The task is to find, among 11 single layers, one with an in-plane Young's modulus of 63 N/m within 4 N/m. Each candidate is calculated in turn with PBEsol in GPAW 26.7.0. Earlier calculations give the following values of mean nearest-neighbour distance for the candidates.

```
candidate   mean nearest-neighbour distance (Å)
Cs2S                                      3.342
PbSe                                      2.786
NaBiCl4                                   2.710
Ta2SiS2                                   2.498
LiBiCl4                                   2.630
Ga6Te3Se2S                                2.486
MgAl2S4                                   2.266
Ge3SnC4                                   1.892
PbCl2                                     2.891
Cd2AsPO6                                  1.782
CaZnCl4                                   2.504
```

Among single layers, a larger mean nearest-neighbour distance has mostly gone with a lower in-plane Young's modulus in earlier results, so the search uses this as a guide.

For CaZnCl4, the first candidate, the calculation gives 30 N/m.

That is too low, so a crystal with a smaller mean nearest-neighbour distance comes next: MgAl2S4, with a mean nearest-neighbour distance of 2.266 Å. It gives 109 N/m.

Drawing a straight line through the last two results gives a mean nearest-neighbour distance of about 2.405 Å for the target. Next, then, is Ga6Te3Se2S (2.486 Å), with 65 N/m.

The search therefore ends here, after three runs, with the crystal that reaches 63 N/m.